The strain along [100] under uniaxial stress is varied until the mean nearest-neighbour distance of Ag2AuSn3 (Fmm2) lies within 0.001 Å of 2.822 Å. The mean nearest-neighbour distance is obtained with PBEsol in VASP. Only the settings -3, -2, -1 and 0 % are available for calculation.

A first calculation at 0 % gives 2.837 Å. The search has so far given a value that is too high. We used the fact that stretching a crystal usually moves its atoms apart to choose the next setting. That setting is -2 %. The result is 2.824 Å.

The target has not yet been reached in this direction. The next run is at -3 % and gives 2.819 Å. The results for -3 % and -2 % lie on either side of the target of 2.822 Å. These two settings are neighbours in the available set. Both results miss the tolerance. The nearer one belongs to -2 % and equals 2.824 Å. The target would be reached at about -2.4 % on a straight line between them.